Searching among crystals of space group Cm for a target minimum direct gap

Which of these 14 crystals of space group Cm has a minimum direct gap of 2.02 eV, within 0.07 eV? To answer that, the candidates were calculated one at a time with optB88-vdW in SIESTA.

The mean atomic mass of every candidate was known beforehand. Here it is:

```
candidate    mean atomic mass (u)
Cd3Te2S                     104.1
Li2HgSnSe3S                  75.3
Al6AsP5                      32.6
Ge7SnSe8                     78.7
ZrGePb2N4                    79.3
Y3AlN4                       43.7
Ga6AsP5                      54.0
YScIn2N4                     52.4
Ga3InAsP3                    61.5
GeBiSbSe4                   102.8
Ti3GeO8                      28.7
Al2TeSe                      65.1
Cd6Se5S                      91.8
ZnCd3S4                      66.4
```

A helpful pattern from earlier work on crystals of space group Cm is that those with a higher mean atomic mass mostly have a smaller minimum direct gap. We can use that to decide which candidate to try.

I started with Ga6AsP5, which gives 1.12 eV. That is too low, so the next candidate should have a lower mean atomic mass: Ti3GeO8, with a mean atomic mass of 28.7 u. It gives 2.87 eV. The last two results, joined by a straight line, reach the target at a mean atomic mass near 41.0 u. Y3AlN4 is the nearest remaining candidate, at 43.7 u, and comes out at 1.82 eV. A linear estimate from the last two runs gives a mean atomic mass of roughly 40.8 u. The nearest crystal still available is Al6AsP5 (32.6 u), with a result of 1.97 eV. This crystal is the answer, since its result is within the tolerance of the target.